At what pressure does the minimum direct gap of Rb3Na2Br5 (I4/mmm) come to 4.210 eV, within 0.040 eV? I answered this with PBE calculations in the unnamed plane-wave code. Because the available runs cover just 0, 2, 4, 6 and 8 GPa, the question can only be answered to the resolution of these settings.

The first run, at 0 GPa, gives 3.799 eV.

The first run used the setting at one end of the available range, and the value it gave was too low. This meant that only the settings on one side of it were left to try, so the next run used 2 GPa, which gave 4.052 eV.

A linear estimate from the last two runs puts the target at roughly 3.2 GPa, so the next run was at 4 GPa, the closest setting available. It gives 4.225 eV.

This lies close enough to the target of 4.210 eV, and the search was therefore stopped after three runs.

All the calculations mentioned so far are collected in the table below, in chronological order.

| pressure (GPa) | minimum direct gap (eV) |
|---|---|
| 0 | 3.799 |
| 2 | 4.052 |
| 4 | 4.225 |